Which of 9 crystals of four elements has an effective electron mass of 0.579 mₑ, within 0.020 mₑ? We calculate the effective electron mass for one candidate at a time, with LDA in VASP 6.6.1.

Here is the minimum direct gap of each candidate, as known from earlier calculations.

| candidate | minimum direct gap (eV) |
|---|---|
| Mg2GaAgTe4 (I-42m) | 1.200 |
| BaZr2PbO6 (Pm) | 3.431 |
| Zr2TiGeO8 (Pmm2) | 2.093 |
| LuSc2BiO6 (P4/mmm) | 1.331 |
| LuTaGe2O6 (Fm-3m) | 1.493 |
| Zn7Te5SeS (Cm) | 0.979 |
| KZr2AlO6 (Amm2) | 3.410 |
| Zn3CdTe2Se2 (Pm) | 0.591 |
| Cd4PbSeS4 (I-4m2) | 0.981 |

We draw on earlier results for crystals of four elements. In these, a larger minimum direct gap mostly means a larger effective electron mass. That steers the choice. First we calculate LuSc2BiO6. We get 0.293 mₑ. The value falls short. We choose Zr2TiGeO8, whose minimum direct gap of 2.093 eV is larger. The calculation yields 0.567 mₑ. This is within the tolerance of the target, and the search stops after two runs.